Finding a target density among crystals that contain vanadium

The question is which of these 13 crystals that contain vanadium has a density of 7.69 g/cm³, within 0.10 g/cm³. The density is calculated with MACE-MPA-0 in MACE, one candidate at a time. Every candidate has a known mean atomic mass, shown in the following table.

\begin{tabular}{lr}
\hline
candidate & mean atomic mass (u) \\
\hline
Hf3V3C4 (P3m1) & 73.63 \\
HfNb2VSi8 (Imm2) & 53.33 \\
VCo3 (I4/mmm) & 56.94 \\
NbVN2 (Pmma) & 42.97 \\
VMoN2 (P-3m1) & 43.73 \\
ZrV3N4 (Cmmm) & 37.51 \\
V3Hg8Pd (P4/mmm) & 155.33 \\
VP (P6\_3/mmc) & 40.96 \\
V2FeMo (Heusler) & 63.42 \\
V2Te3 (R-3) & 96.94 \\
V2MnCoSb2 (R3m) & 76.55 \\
Zr2VCoH6 (Amm2) & 29.84 \\
TaVB2 (P-6m2) & 63.38 \\
\hline
\end{tabular}

For crystals that contain vanadium, earlier results link a higher mean atomic mass to a higher density in most cases. This is used to pick the next candidate.

For VP, the first candidate, the result is 5.13 g/cm³. The last result lies below the target. Going to a higher mean atomic mass, the choice is V2MnCoSb2 with 76.55 u, giving 7.71 g/cm³. That result is within the tolerance of the target, so this is the crystal the search was after.